## Locating a desired elastic constant C11 among crystals of space group R3m that contain fluorine

Calculations with SevenNet-0 in SevenNet, performed for one candidate at a time, were used to find which of 9 crystals of space group R3m that contain fluorine has an elastic constant C11 of 212 GPa, within 6 GPa. Earlier calculations provide the mean nearest-neighbour distance for every candidate, as given below.

```
candidate	mean nearest-neighbour distance (Å)
LiHg5O3F5	2.160
SmYO2F2	2.356
CaHfO2F2	2.159
SrEuNF	2.560
CaTiO2F2	2.082
Ca2ClF3	2.382
CaZrO2F2	2.189
Pb2ClF3	2.560
BaZrO2F2	2.239
```

Among crystals of space group R3m that contain fluorine, a larger mean nearest-neighbour distance has mostly gone with a lower elastic constant C11 in earlier results. The search was guided by this relation.

For Pb2ClF3, the first candidate, the calculated elastic constant C11 is 60 GPa. The result falls short of the target. Moving to a smaller mean nearest-neighbour distance, we calculated CaHfO2F2 (2.159 Å) and obtained 216 GPa. With this result within the tolerance, the crystal meets the target of 212 GPa, and no further candidates were examined.